A wanted mean nearest-neighbour distance among crystals of space group Pnma: search notes

Question: which of the 14 crystals of space group Pnma has a mean nearest-neighbour distance of 2.11 Å, within 0.03 Å? I calculate the mean nearest-neighbour distance with PET-OMat-S in UPET, one candidate at a time.

The mean atomic mass of each candidate, known before the search:

```
candidate  mean atomic mass (u)
Pt2Ge3                    121.6
LaFeO3                     48.6
CoMoSi                     61.0
HfPtSi                    133.9
ZnSnO3                     46.4
PdSi                       67.3
TiRuSi                     59.0
CdSeO3                     47.9
NiB                        34.8
FeAs                       65.4
MgSnO3                     38.2
Ca2Ge                      50.9
PbCl2                      92.7
BaSi2                      64.5
```

I go by a trend from earlier results for crystals of space group Pnma: the ones with a higher mean atomic mass mostly also have a larger mean nearest-neighbour distance. For NiB, the first candidate, the mean nearest-neighbour distance is 1.95 Å. Too low. I switch to a higher mean atomic mass, choosing LaFeO3 at 48.6 u: 2.12 Å. This crystal meets the target of 2.11 Å, and the search is over.